The mean nearest-neighbour distance of BaSrZrHfO6 (P2/m) as a function of pressure

Problem: determine the pressure that gives BaSrZrHfO6 (P2/m) a mean nearest-neighbour distance of 2.235 Å ± 0.002 Å. Method: RPBE, as run in SIESTA. Only the settings 0, 2, 4, 6 and 8 GPa can be computed.

A first calculation at 0 GPa gives 2.257 Å. The value so far is too high. Since pressure usually brings the atoms closer together, the next setting is 4 GPa, which gives 2.234 Å. The target is reached within the tolerance after two runs, and the search ends here. Interpolation between the calculated points puts exactly 2.235 Å near 3.83 GPa.